This search aimed to find the biaxial strain in the (100) plane that brings the volume per atom of MnNiF4 (Cmmm) to 12.131 Å³, within 0.020 Å³. All runs used PBEsol in VASP. The possible settings were 0, +0.75, +1.5 and +2.25 %, and runs were restricted to these.

The first run, at 0 %, gave 11.764 Å³. Because stretching a crystal usually gives it more volume and the last result was too low, the next setting followed directly: +0.75 %. Its run gave 11.887 Å³. The last two runs, joined by a straight line, pointed to about +2.24 %. The next run was at +2.25 %, the nearest available setting, and gave 12.142 Å³. With that, the target was met and the search was closed.